**Workflow record: volume per atom of ZrCuSiAs (P4/nmm) controlled by biaxial strain in the (001) plane**

The question was which biaxial strain in the (001) plane gave ZrCuSiAs (P4/nmm) a volume per atom of 15.475 Å³, within 0.030 Å³. It was answered with calculations using PET-OMAD-S in UPET. Calculations could be carried out only at -2, -1, 0, +1 and +2 %.

A first calculation was made at 0 %. The result was 15.744 Å³. The current value was too high, and stretching a crystal usually gives it more volume. Accordingly, −2 % was chosen as the next setting. Its run gave 15.412 Å³. Since the target fell between the values at −2 % and 0 %, −1 % was chosen next. It gave 15.580 Å³. No setting satisfied the tolerance. The results for the neighbouring settings −2 % and −1 % enclosed the target of 15.475 Å³, and the closer one was for −2 %, at 15.412 Å³. A straight line through both results crossed the target at about −1.6 %.